Our goal is a maximum zone-centre phonon frequency without LO shift of 286.2 cm⁻¹ for In2AsP (P-4m2), within 1.0 cm⁻¹, and the setting we can change is the biaxial strain in the (001) plane. We find it by running PBEsol calculations in VASP. The settings available to us are limited to -2.4, -1.2, 0, +1.2 and +2.4 %, so the search has to stay within these values.

The first run, at 0 %, gives 295.5 cm⁻¹. The result is higher than we want, but one run cannot tell us the direction to take. We therefore make a second run at +2.4 %, which gives 286.8 cm⁻¹. Because this is within the tolerance, the search is finished after two runs.